**Determination of the biaxial strain in the (10-10) plane at which Al3InO6 (R3) attains a target in-plane stress**

We searched for the biaxial strain in the (10-10) plane that brought the in-plane stress of Al3InO6 (R3) to 3.0 GPa, within 0.6 GPa, using PET-MAD-S 1.6+D3(BJ) calculations performed with UPET 0.3.1. The grid of settings comprised -1.5, -0.75, +0.75 and +1.5 % only.

The search began at −1.5 %, where the value was −6.6 GPa. The run so far had given a value that was too low. The next setting, +0.75 %, was taken on the side indicated because more stretching needs more tensile stress. It yielded 3.1 GPa. With this result inside the tolerance, the search ended.